### The band gap of crystals that contain sodium and the choice of a candidate

The aim is to find, among 9 crystals that contain sodium, one with a band gap of 2.59 eV within 0.10 eV. Candidates are calculated one at a time with LDA in VASP 6.6.1. From earlier calculations, the candidates have the following values of mean nearest-neighbour distance.

```
candidate	mean nearest-neighbour distance (Å)
NaLi2Sb (P6_3mc)	2.805
Na2CaH2Cl2 (P4/mmm)	2.472
NaTaS3 (cubic perovskite)	2.576
NaI (CsCl type)	3.391
KNa5S6 (Amm2)	2.484
NaLaZr2O6 (P4/mmm)	2.193
RbNaPb2Br6 (P4/mmm)	3.118
NaTlF4 (R-3m)	2.204
Na3Pb2 (Cmmm)	3.253
```

Previous calculations on crystals that contain sodium show a tendency for the band gap to be smaller when the mean nearest-neighbour distance is larger, and this informs the selection. For the first candidate, NaLaZr2O6, the band gap is found to be 3.10 eV. The value lies above the target. The next candidate has a larger mean nearest-neighbour distance: Na2CaH2Cl2, at 2.472 Å, which gives 2.20 eV. The result falls short of the target, so the search turns to a smaller mean nearest-neighbour distance. With NaTlF4, whose mean nearest-neighbour distance is 2.204 Å, the value is 2.65 eV. This lies within the tolerance of the target, and the crystal is the one looked for. The search ends after three runs.